**Adjusting biaxial strain in the (0001) plane to set the mean nearest-neighbour distance of Hf5NbN6 (P-3m1)**

Target: mean nearest-neighbour distance of Hf5NbN6 (P-3m1) equal to 2.254 Å, tolerance 0.001 Å. Variable: biaxial strain in the (0001) plane. Method: PBE. Program: VASP. Runs are available only at the following settings: -1, -0.5, 0, +0.5 and +1 %.

At 0 %, the calculated value is 2.249 Å.

As stretching a crystal usually moves its atoms apart, a value that is too low indicates on which side to continue. The next run uses +0.5 % and yields 2.254 Å. The result agrees with the target of 2.254 Å within the tolerance. The search is complete after two runs.